## A target band gap among crystals of space group P1

Using PBE in VASP 6.6.1, I calculate the band gap of one candidate at a time until one of 10 crystals of space group P1 reaches 1.51 eV, within 0.10 eV. The crystal structures used here had already been relaxed with r2SCAN. The mean atomic mass of each candidate is already known and is listed below.

```
candidate       mean atomic mass (u)
MgZnCd6Hg2Se10                 97.75
Zn4SiGeSn2N8                   44.48
La2B4BrClO8                    35.28
Si2GeC                         35.20
TaNbO5                         50.55
TaNbSe5                        95.53
AlGaIn2S6                      51.87
Si3GeSeN4O                     30.79
Zn4AsPH2O10                    29.41
SiGeSn2O8                      38.84
```

Among crystals of space group P1, a higher mean atomic mass mostly goes with a smaller band gap, as earlier results show. This tells me which candidate to try.

My first calculation is for Si3GeSeN4O, and it gives 3.71 eV. Too high, so the next candidate should have a higher mean atomic mass. I pick AlGaIn2S6, with 51.87 u, which gives 1.55 eV. This crystal meets the requirement, so no further candidates need to be checked.